Our goal is a crystal with an elastic constant C33 of 41.01 GPa, within 3.00 GPa, chosen from 9 crystals of space group P4/nmm. The calculations use MACE-MPA-0+D3(BJ) in MACE, and we run them for one candidate at a time. Earlier calculations give us the formation energy of every candidate. These values are collected in the following table.

| candidate | formation energy (eV/atom) |
|---|---|
| Na2ScH4ClO4 | -1.89 |
| NaLiTe | -1.04 |
| LaIO | -3.13 |
| Na2GaH4ClO4 | -1.65 |
| ZrSiSe | -1.21 |
| YBiS2O | -1.89 |
| Na2InH4ClO4 | -1.53 |
| YIO | -3.03 |
| LuBiS2O | -1.88 |

Earlier results for crystals of space group P4/nmm show that those with a higher formation energy mostly have a higher elastic constant C33 as well. We can use this to guide our choice among the candidates.

To begin, we calculate YIO and obtain an elastic constant C33 of 24.14 GPa. Too low. So the next pick has a higher formation energy. Na2ScH4ClO4, with -1.89 eV/atom, gives 40.28 GPa. We can stop here: this crystal meets the target of 41.01 GPa.